My aim in this section is to find the biaxial strain in the (0001) plane at which ZrSiC2 (P3m1) attains a band gap of 0.838 eV, to within 0.020 eV. The calculations were done with PBE, using VASP 6.6.1. The available data are limited to the settings -2, -1, 0, +1 and +2 %.

At -1 %, the starting point, the result is 0.705 eV. That is too low, but from one point alone I cannot tell which direction raises it. I therefore tried +1 % and obtained 0.846 eV. This lies within the tolerance of the target, so I end the search here, after two runs.